Solution sheet: biaxial strain in the (110) plane and the mean nearest-neighbour distance of C (diamond)

Task: find the biaxial strain in the (110) plane at which C (diamond) has a mean nearest-neighbour distance of 1.546 Å, within 0.001 Å. The runs use AIREBO in LAMMPS. The available settings are 0, +1, +2 and +3 %, and no others.

Start at 0 %. The result is 1.540 Å.

The current value is too low. Physics tells us that stretching a crystal usually moves its atoms apart. This points to +1 %, which gives 1.546 Å. This is within the tolerance of the target value. We stop here after two runs.